# Picking a crystal from crystals that contain sulfur by its density

The task is to pick out, among 11 crystals that contain sulfur, one with a density of 5.88 g/cm³, within 0.10 g/cm³. Each candidate is calculated in turn with PET-OMat-S in UPET 0.3.1.

What is known beforehand is the mean atomic mass of each crystal, listed in the table below.

| candidate | structure | mean atomic mass (u) |
|---|---|---|
| KNi2S2 | I4/mmm | 44 |
| CaMgCo4S8 | F-43m | 40 |
| Mg3ZnS4 | Pm-3m | 33 |
| NiS | R3m | 45 |
| Zn3SiGe2C3S3 | P31m | 42 |
| Zn4Te2SeS | Cm | 78 |
| ZrHf3S8 | P2/m | 74 |
| SnPbTeS | Pmmn | 121 |
| KLaS2 | R-3m | 61 |
| Mg4Hg4Se3S5 | R3m | 81 |
| Y2CuSnS6 | P-6m2 | 55 |

In earlier calculations on crystals that contain sulfur, a higher mean atomic mass has mostly been accompanied by a higher density, which gives the search a sensible direction.

First in line is Mg3ZnS4, with a calculated density of 3.15 g/cm³.

Being too low, the result points towards a higher mean atomic mass, so Mg4Hg4Se3S5 is tried next. Its mean atomic mass is 81 u, and it yields 5.10 g/cm³.

The value lies below the target. A higher mean atomic mass is needed, and SnPbTeS, with 121 u, gives 6.72 g/cm³.

After three runs, the search ends without a match. Judging by the results gathered so far and the rule that steered the search, the crystal we are looking for should have its mean atomic mass somewhere between 81 u and 121 u, yet none of the candidates still untried falls in that window. The nearest result came from Mg4Hg4Se3S5, at 5.10 g/cm³.